### A step-by-step search among crystals that contain silicon for a target effective hole mass

Here is our question. Which of 11 crystals that contain silicon has an effective hole mass of 1.32 mₑ, within 0.05 mₑ? We calculate the effective hole mass for one candidate at a time, using PW91 in VASP. Before these calculations, the structures were relaxed. The method used for that step was PBEsol. For each candidate, the band gap has been calculated before. These values are collected below.

```
candidate	structure	band gap (eV)
ZrSi3Ge2N8	Pm	2.5
Mg4Si3GeSe12	R3	0.3
Zn4SiS6	Cc	1.7
Si9GePb2C12	P3m1	1.9
SiSnPb2O6	R-3	1.5
Ti2Pt2SiGe	R3m	0.9
Si3GeC2	C222_1	0.3
MgZnSi2O6	R3	4.7
ZrSiO4	P2_1	2.5
Si9Ge2PbC12	P3m1	1.6
Si3Ge7	Imm2	0.5
```

Earlier results for crystals that contain silicon show a trend. Those with a larger band gap mostly have a larger effective hole mass. We use this to guide our choice.

We start with Si9Ge2PbC12. The calculation gives 0.85 mₑ. The result is below what we want. We turn to ZrSi3Ge2N8, which has a larger band gap of 2.5 eV. Its calculation gives 1.32 mₑ. Here we have found the crystal we were looking for. No more candidates need checking.